The biaxial strain in the (001) plane is sought at which Fe5Ni2 (C2/m) has a maximum atomic spin moment of 2.54 μB, within 0.01 μB, using calculations with PBE in GPAW 26.7.0. No settings other than -2.4, -1.2, 0, +1.2 and +2.4 % were accessible to the calculations.

The initial run at 0 % yields 2.65 μB.
With the value too high and only one run so far, a second run at +2.4 % is needed. It yields 2.68 μB.
The step moved away from the target. On the other side, at -1.2 %, the result is 2.61 μB.
The direction was right but the step too small, so -2.4 % is tried next, giving 2.54 μB.
This is close enough to the target, and four runs suffice.